Among 8 crystals that contain rhenium, one with a maximum atomic spin moment of 1.18 μB, within 0.10 μB, is sought. Each candidate gets a separate PBE calculation in the unnamed plane-wave code. Earlier calculations give the volume per atom of each candidate:

```
candidate,structure,volume per atom (Å³)
ReSnS4,Imma,23.112
Mn5Pt2Re,P4/mmm,13.106
Sr2MgReS6,I4/m,21.908
MnHg2ReO6,Fm-3m,12.375
GaTlCo4Re2,R-3m,13.734
CoRe2Si,F-43m,13.402
Sr2MgReO6,Fm-3m,12.597
ReTe2,Pa-3,23.576
```

In earlier results for crystals that contain rhenium, those with a larger volume per atom mostly have a smaller maximum atomic spin moment. The choice of candidate follows this trend.

1. First calculated is ReTe2: 0.51 μB.
2. A smaller volume per atom should raise the result, so Sr2MgReS6 (21.908 Å³) follows and gives 0.46 μB.
3. The value of Sr2MgReS6 went the wrong way, so the volume per atom does not settle the result on its own. The search continues. Since the result lies below the target, GaTlCo4Re2 comes next, with a smaller volume per atom of 13.734 Å³. Its value is 1.17 μB.

This crystal is the one sought, and the search ends.